Problem: which of 11 crystals of space group P-43m has a minimum direct gap of 0.361 eV, within 0.090 eV? The minimum direct gap is calculated with WC in FLEUR, one candidate at a time. The geometries come from an earlier relaxation with r2SCAN. Known in advance for every candidate: the mean atomic mass.

| candidate | mean atomic mass (u) |
|---|---|
| MgZn3S4 | 44 |
| Zn3BeS4 | 42 |
| Sn3As4 | 94 |
| Si3As4 | 55 |
| AlGa3P4 | 45 |
| Ga4AsP3 | 56 |
| Cu4ICl3 | 61 |
| Zn3CdS4 | 55 |
| AlGa3Sb4 | 90 |
| Mg3ZnSe4 | 57 |
| Mg3ZnO4 | 25 |

In earlier results for crystals of space group P-43m, the mean atomic mass and the minimum direct gap mostly move in opposite directions: a higher mean atomic mass, a smaller minimum direct gap. This trend guides the search among the candidates.

The first candidate is Mg3ZnSe4. Its minimum direct gap comes out at 2.036 eV.

The last result is too high, so the next candidate has a higher mean atomic mass: AlGa3Sb4, with 90 u. It gives 0.175 eV.

Too low. Next is a crystal with a lower mean atomic mass, namely Cu4ICl3 (61 u), which gives 0.522 eV.

After three runs, the search stops here. The rule and the results so far place the mean atomic mass of the wanted crystal between 61 u and 90 u. No untried candidate has a mean atomic mass in that range. The closest value came from Cu4ICl3, with 0.522 eV.